## Selecting one of the crystals that contain nitrogen by its density

One at a time, candidates from 9 crystals that contain nitrogen are calculated with PET-OMat-S in UPET, until one shows a density of 7.3 g/cm³ within 0.3 g/cm³.

The candidates and their known mean atomic mass are as follows:

```
candidate	structure	mean atomic mass (u)
HfSiN	Cmmm	73.53
HfTi3N2	Amm2	58.35
Sc3Ga2N5	Immm	34.43
Ca2BeN2	I4/mmm	23.44
Al3B5N8	Cm	15.44
ZrHf2W3N6	P-6	90.31
Ta3Nb4N7	I4/mmm	72.32
HfSeSN2	I-4m2	63.51
ScInN2	R3m	46.95
```

For crystals that contain nitrogen, earlier results suggest that the density is mostly higher where the mean atomic mass is higher. The choice of candidates follows this trend.

The search starts with Ta3Nb4N7, whose density comes out as 10.9 g/cm³.

Since the value is too high, the search turns to a lower mean atomic mass, choosing ScInN2 (46.95 u). It gives 5.1 g/cm³.

A linear estimate places the target at a mean atomic mass of about 56.57 u. The nearest candidate still available is HfTi3N2, with 58.35 u, and its result is 7.3 g/cm³.

With this result the target is met, and the search among the crystals is complete.